# Selecting from crystals of space group P-4m2 by formation energy

Among 12 crystals of space group P-4m2, one with a formation energy of -0.244 eV/atom, within 0.020 eV/atom, is sought. The formation energy is obtained with SG4 in VASP, one candidate per run.

Earlier calculations provide the mean nearest-neighbour distance of all candidates. They are collected in the table below.

```
candidate    mean nearest-neighbour distance (Å)
AlAgSe2                                     2.46
In3AgP2Se2                                  2.56
Ga3CuP2Se2                                  2.36
AlAgTe2                                     2.67
Ga3CuP2Te2                                  2.43
AlAgS2                                      2.33
In3CuSb2S2                                  2.56
Ga3CuP2S2                                   2.31
In3CuSb2Se2                                 2.63
In3CuSb2Te2                                 2.72
In3AgSb2Se2                                 2.70
In3AgSe2N2                                  2.34
```

In earlier results for crystals of space group P-4m2, the mean nearest-neighbour distance and the formation energy mostly rise together: a larger mean nearest-neighbour distance comes with a higher formation energy. This is used to select candidates. The first candidate is AlAgSe2, with a formation energy of -0.493 eV/atom. The value falls short of the target, so the search moves to a larger mean nearest-neighbour distance. AlAgTe2, at 2.67 Å, gives -0.214 eV/atom. Joining the two most recent results by a straight line indicates a mean nearest-neighbour distance of about 2.65 Å. Among those left, In3CuSb2Se2 (2.63 Å) lies nearest and gives -0.149 eV/atom. The result for In3CuSb2Se2 moved away from the target, against the rule of thumb, so mean nearest-neighbour distance alone does not decide the outcome. The search continues. Since the value is above the target, a crystal with a smaller mean nearest-neighbour distance is chosen next. This is In3AgP2Se2 (2.56 Å), which gives -0.243 eV/atom. This crystal is the one that was looked for, and the search ends here.